Using MACE and MACE-MPA-0, the shear modulus of 10 crystals that contain arsenic is calculated one candidate at a time until a value of 26 GPa within 2 GPa is found. The table below lists the volume per atom of each candidate, taken from earlier calculations.

<table>
<tr><th>candidate</th><th>volume per atom (Å³)</th></tr>
<tr><td>Al2Ga2Sb3As (R3m)</td><td>28.4</td></tr>
<tr><td>PbSbAsO6 (P312)</td><td>14.3</td></tr>
<tr><td>MgAs2O6 (P4_2/mnm)</td><td>9.9</td></tr>
<tr><td>AlGaInSb2As (C222)</td><td>23.9</td></tr>
<tr><td>Al4AsP3 (R3m)</td><td>21.3</td></tr>
<tr><td>Eu3Zn6As4P2 (C2/m)</td><td>21.4</td></tr>
<tr><td>AlB4AsP4 (Imm2)</td><td>13.5</td></tr>
<tr><td>Al8SbAs4PN2 (Fmm2)</td><td>19.6</td></tr>
<tr><td>InBAsP (I2_12_12_1)</td><td>19.5</td></tr>
<tr><td>Al4In4SbAs7 (Pm)</td><td>27.0</td></tr>
</table>

A trend is known from earlier results for crystals that contain arsenic: a larger volume per atom mostly goes with a lower shear modulus. It is applied here to guide the choice. A value of 62 GPa is calculated for the first candidate, AlB4AsP4. As the last value lies above the target, Al4AsP3, with a larger volume per atom of 21.3 Å³, follows. It yields 42 GPa. A linear estimate from the last two results places the target at a volume per atom near 27.5 Å³. The closest remaining candidate is Al4In4SbAs7, at 27.0 Å³, which yields 25 GPa. The crystal sought is thereby found, and no further candidates are examined.